Computational screening of crystals that contain lead by minimum direct gap

The aim is a minimum direct gap of 2.901 eV (within 0.100 eV) among 8 crystals that contain lead. revTPSS calculations in VASP 6.6.1 treat one candidate at a time. Prior to these calculations, the geometries were relaxed using r2SCAN. The table below lists the known mean atomic mass of every candidate.

| candidate | mean atomic mass (u) |
|---|---|
| BaScNbPbO6 (R3) | 58 |
| LuNbPb2O6 (P4/mmm) | 78 |
| GePbSb2TeSe4 (Cm) | 107 |
| ZnPb2Te2Se (P3m1) | 136 |
| Ti2SnPb3O9 (Pm) | 65 |
| Cs2PbF6 (Fm-3m) | 65 |
| Pb3Se2S (Immm) | 135 |
| LuTaPb2O6 (P4/mmm) | 87 |

Earlier results for crystals that contain lead indicate that those with a higher mean atomic mass mostly have a smaller minimum direct gap, which is used to guide the search. We begin with LuNbPb2O6, obtaining 0.753 eV. Since the value is too low, BaScNbPbO6 is tried next, having a lower mean atomic mass of 58 u. It yields 2.887 eV. This identifies the crystal sought, which concludes the search.